This memo tracks a search: for Sr2NbRuO6 (P4/mmm), what biaxial strain in the (100) plane brings the mean nearest-neighbour distance to 2.118 Å within 0.001 Å? Each run uses PBEsol in Quantum ESPRESSO. The settings available for runs are 0, +0.8, +1.6 and +2.4 %, and only those.

First up is 0 %, giving 2.114 Å.

So far the result is too low. We know that stretching a crystal usually moves its atoms apart, so that points to +0.8 % as the next setting. It gives 2.118 Å. Close enough to the target of 2.118 Å, so we are done after two runs.